The minimum direct gap of AlInO3 (P6_3/mmc) should reach 4.532 eV, within 0.010 eV. The pressure needed for this is found from G0W0@PBEsol calculations in VASP. All structures come from an earlier relaxation with PBEsol. Calculations are available only at the following settings: 0, 1.5, 3 and 4.5 GPa.

Starting at 0 GPa, the value comes out as 4.448 eV. Because the first setting lay at the limit of the range and the value came out too low, only one side is left to search. The run at 3 GPa gives 4.599 eV.

A straight line through the two latest runs gives about 1.7 GPa. Rounded to the nearest setting, 1.5 GPa, the run yields 4.526 eV. The value falls inside the tolerance around the target, 4.532 eV, and the search ends.

The runs appear in the table below in the order in which they were carried out.

```
pressure (GPa)  minimum direct gap (eV)
0                                 4.448
3                                 4.599
1.5                               4.526
```